At which strain along [100] under uniaxial stress does the volume per atom of RbScCuN2 (P-4m2) come to 19.37 Å³, within 0.01 Å³? This was answered with SevenNet-l3i5 calculations in SevenNet 0.13.0. Runs were possible only at 0, +1, +2 and +3 %.

At +2 %, the first run gave 19.30 Å³. It is known that stretching a crystal usually gives it more volume. Because the current value was too low, +3 % was chosen next. It gave 19.37 Å³. The result fell inside the tolerance, so no further runs were made. The search took two runs.